# Crystals that contain oxygen: selection by elastic constant C44

This report covers a search among 12 crystals that contain oxygen for an elastic constant C44 of 77.73 GPa within 4.00 GPa. Each candidate is calculated separately with MACE-MPA-0+D3(BJ) in MACE. The formation energy of each candidate is known from earlier calculations and is listed below.

```
candidate,structure,formation energy (eV/atom)
La2Si2O7,Fd-3m,-3.14
Sr2HfPbO6,P4/m,-2.78
CdSnO3,R32,-1.63
Ba2SnPbO6,Fm-3m,-2.19
LuYAl2O6,P-3m1,-3.51
Ge2CO2,I-4m2,-0.78
MgSn5O6,P4mm,-1.64
YBiS2O,P4/nmm,-1.89
InPO4,I4_1/amd,-2.21
Zr2GeSnO8,I-42m,-2.70
NaLiTaNbO6,R3,-2.76
LaYSc2O6,P-3m1,-3.72
```

Guiding rule, from earlier results for crystals that contain oxygen: the formation energy and the elastic constant C44 mostly move in opposite directions, so a higher formation energy points to a lower elastic constant C44.

The search begins with Zr2GeSnO8, for which the result is 47.62 GPa. The value falls short of the target. Next is LuYAl2O6, which has a lower formation energy (-3.51 eV/atom). Result: 142.90 GPa. This is too high, so a crystal with a higher formation energy is next: NaLiTaNbO6, with -2.76 eV/atom. It gives 60.82 GPa. A straight line through the two latest points meets the target near a formation energy of -2.91 eV/atom, so Sr2HfPbO6 (-2.78 eV/atom) is chosen. Result: 76.68 GPa. This is the crystal that was looked for, and the search ends.